Finding a crystal with a chosen Debye temperature among crystals of space group Aem2

Out of 14 crystals of space group Aem2, we look for one with a Debye temperature of 299.7 K, within 8.0 K, and compute the Debye temperature one candidate at a time with PET-MAD-S 1.6 in UPET.

Earlier calculations already give the volume per atom of each candidate, so we list them here.

| candidate | volume per atom (Å³) |
|---|---|
| Cu2HgGeTe4 | 29.1 |
| ZnCu2GeS4 | 18.6 |
| MgIn2SnAs4 | 28.1 |
| Hf3TaSiC | 16.0 |
| ZnBeGeSnP4 | 20.1 |
| CdCu2SiTe4 | 28.3 |
| CuAg2AsSe4 | 24.3 |
| Al2CuAgTe4 | 29.2 |
| Hf3TaSiGe | 18.1 |
| Al3In3Sb2AsP3 | 25.9 |
| MgZnCdHgTe4 | 33.1 |
| Mg2AlAgS4 | 22.0 |
| CdCu2SiSe4 | 22.9 |
| CdCu2GeS4 | 19.8 |

Here the volume per atom helps us. For crystals of space group Aem2, earlier results show that a larger volume per atom mostly means a lower Debye temperature, so we pick candidates accordingly.

Our first calculation, for ZnBeGeSnP4, gives a Debye temperature of 413.9 K.

Too high. We move to a larger volume per atom and take MgIn2SnAs4, whose volume per atom is 28.1 Å³. It gives 235.7 K.

Fitting a straight line to the last two results, we land at a volume per atom of roughly 25.2 Å³. Among those left, Al3In3Sb2AsP3 is closest with 25.9 Å³, and it gives 298.1 K.

That is the one we want, so we stop the search after three runs.